There are 9 crystals that contain nitrogen to choose from. We want one whose Young's modulus is 102 GPa, within 8 GPa, and we calculate one candidate at a time with SevenNet-l3i5+D3(BJ) in SevenNet. We start from values found in earlier calculations. The following table gives the volume per atom for each candidate.

\begin{tabular}{lrr}
\hline
candidate & structure & volume per atom (Å³) \\
\hline
Y2AlN3 & Immm & 12.588 \\
Sn3N4 & P6\_3/m & 17.014 \\
AlIn2N3 & Immm & 11.337 \\
KN3 & P4/mmm & 17.218 \\
Sc4AlN5 & I4/mmm & 10.720 \\
YAl2Ga2InN6 & C2 & 12.807 \\
ScBe2N2Cl & P-6m2 & 10.118 \\
Al5GaN6 & P31m & 10.580 \\
InN & zinc blende & 15.856 \\
\hline
\end{tabular}

For crystals that contain nitrogen, earlier results suggest a pattern. Where the volume per atom is larger, the Young's modulus is mostly lower. We let this guide the search.

First in line is KN3. The calculated Young's modulus is 19 GPa.

Too low. To bring the value up, we move to a smaller volume per atom. The next candidate is InN with 15.856 Å³, and it gives 122 GPa.

We are above the target, so the next crystal should have a larger volume per atom. Sn3N4 fits, with 17.014 Å³, and gives 93 GPa.

No crystal turned up this time. Taken together, the results and the search rule point to a volume per atom between 15.856 Å³ and 17.014 Å³. Yet every candidate still untried lies outside that interval. So the search closes here, and the best result remains that of Sn3N4, with 93 GPa.